It is to be determined at which strain along [111] under uniaxial stress the volume per atom of KMgH3 (cubic perovskite) reaches 12.44 Å³, within 0.01 Å³. This is answered by calculations with PBEsol in Quantum ESPRESSO. Runs are restricted to the settings -2.25, -1.5, -0.75 and 0 %.

The initial setting is -2.25 %, for which the calculation gives 12.29 Å³.

The value obtained so far is too low. Since stretching a crystal usually gives it more volume, the next run is made with -0.75 %, which gives 12.44 Å³.

The target is thereby met within the tolerance, so no further runs are made.